Task: find which of 10 crystals that contain boron has an elastic constant C11 of 236 GPa, within 10 GPa. Elastic constant C11 calculated one candidate at a time with PBEsol in Quantum ESPRESSO. Earlier calculations give the following formation energy for the candidates.

```
candidate  structure  formation energy (eV/atom)
B2SbP            R3m                        0.12
GaBN2          P-4m2                       -0.66
B2PN           I-42d                       -0.52
MgNi3B         Pm-3m                       -0.25
AlB2AsP2       I-4m2                       -0.18
Mg3BN3        P4/mmm                       -0.90
B6PN5             R3                       -0.88
B2AsN          P-4m2                        0.01
B2Te5           I4/m                        0.23
Ga2BP3         I-4m2                       -0.23
```

Guide for the search: in earlier results for crystals that contain boron, elastic constant C11 mostly falls as formation energy rises, a higher formation energy going with a lower elastic constant C11.

Run 1, B6PN5: elastic constant C11 754 GPa. Above target. The next candidate, B2SbP, has a higher formation energy of 0.12 eV/atom and returns 281 GPa. Estimate by straight line: formation energy ≈ 0.22 eV/atom. Next B2Te5 (0.23 eV/atom): 61 GPa. End of search, no crystal found. Bounds on formation energy implied by the results and the guiding rule: 0.12 eV/atom to 0.23 eV/atom. No untried candidate lies inside these bounds. Closest: B2SbP (281 GPa).